**Finding the thickness of a film with (100) faces that gives WMoSi4 (C2/m) the wanted density of states near the Fermi level**

At which thickness of a film with (100) faces does the density of states near the Fermi level of WMoSi4 (C2/m) reach 0.520 states/eV per atom, within 0.040 states/eV per atom? I answer this question with RPBE calculations in GPAW. For the structures themselves I relied on a prior relaxation with PBEsol. I can only run the calculation at the following settings: 3.9, 7.8, 11.7 and 15.6 Å.

The first run, at 15.6 Å, gives 0.286 states/eV per atom. Since I began at an extreme setting and the value was too low, every remaining candidate lies on one side of it. I therefore move to 11.7 Å and obtain 0.392 states/eV per atom. The direction was right and the step too small. At 7.8 Å, further on, the value is 0.531 states/eV per atom. This is within the tolerance, so the search ends here.